### A search over the share of Te replaced by S for a target entropy at 298 K of CdTe (zinc blende)

This search targets an entropy at 298 K of 37.9 J/(K·mol of atoms) (within 0.5 J/(K·mol of atoms)) for CdTe (zinc blende) by varying the share of Te replaced by S. All runs use PET-OMAD-S in UPET 0.3.1. Calculations were feasible at 25, 50, 75 and 100 % and at no other setting.

The initial run at 25 % gives a value of 45.4 J/(K·mol of atoms). My first result, obtained at one limit of the settings, exceeded the target. With only one direction left to explore, I ran 75 % next and obtained 39.1 J/(K·mol of atoms). The change was in the right direction yet too small. I move further, to 100 %, and obtain 36.5 J/(K·mol of atoms). The search ended without a match. Between the adjacent settings 75 % and 100 %, the result passes through 37.9 J/(K·mol of atoms), but neither run falls within the tolerance. Of the two, 75 % comes closest with 39.1 J/(K·mol of atoms). Interpolating linearly, I estimate that the target corresponds to about 87 %.

Below, the runs appear in the order of their execution.

| share replaced (%) | entropy at 298 K (J/(K·mol of atoms)) |
|---|---|
| 25 | 45.4 |
| 75 | 39.1 |
| 100 | 36.5 |